We look for the thickness of a film with (0001) faces at which Ti3Se4 (P6_3/m) has a mean nearest-neighbour distance of 2.502 Å, within 0.002 Å. The runs use SevenNet-l3i5 in SevenNet. Only the following settings are available for calculation: 3.6, 5.3, 7.1 and 8.9 Å.

The search begins at 3.6 Å, where the value is 2.461 Å. The first run lies at a limit of the range, and its result is too low. Only one direction is left. The run at 7.1 Å gives 2.483 Å. The last step went the right way but not far enough, so the next run is at 8.9 Å, further on. It gives 2.502 Å. The deviation from the target 2.502 Å is within the tolerance. The search ends here.

The runs described above are listed below in the order in which they were made.

| thickness (Å) | mean nearest-neighbour distance (Å) |
|---|---|
| 3.6 | 2.461 |
| 7.1 | 2.483 |
| 8.9 | 2.502 |